Searching crystals of four elements for a target band gap

Here 10 crystals of four elements are checked one at a time for a band gap of 2.46 eV, to within 0.20 eV, using GLLB-SC in GPAW 26.7.0. The structures come from an earlier relaxation with PBEsol.

Already known for all candidates is the mean atomic mass, listed below.

| candidate | structure | mean atomic mass (u) |
|---|---|---|
| AlGaAu6F12 | R-3m | 75.33 |
| Y3Sc2GaN6 | P3m1 | 42.53 |
| BaTi2PbO6 | Fm-3m | 53.63 |
| Sr2TaGaO6 | Fm-3m | 52.19 |
| YScTa2O8 | P2 | 51.98 |
| Zn5PbTe5Se | P3m1 | 104.26 |
| K2AgSbCl6 | Fm-3m | 52.05 |
| Mg3ZnCd2Se6 | Cm | 69.75 |
| HfSi4GeN8 | P1 | 33.97 |
| MgZnCd2F8 | Immm | 38.87 |

In earlier results for crystals of four elements, the band gap was mostly smaller where the mean atomic mass was higher. This helps decide which candidate to try. For MgZnCd2F8, the first candidate, the calculation gives 6.75 eV. That is too high, so next is a crystal with a higher mean atomic mass. This is AlGaAu6F12, at 75.33 u, and it gives 0.84 eV. Drawing a straight line through the last two results, the target should lie near a mean atomic mass of 65.34 u. The closest remaining candidate is Mg3ZnCd2Se6 (69.75 u), which gave 2.93 eV. The search stops here without a match. Going by the results so far and the rule behind the search, the crystal we want should have a mean atomic mass between 69.75 u and 75.33 u, but none of the untried candidates falls in that range. The closest result was for Mg3ZnCd2Se6, at 2.93 eV.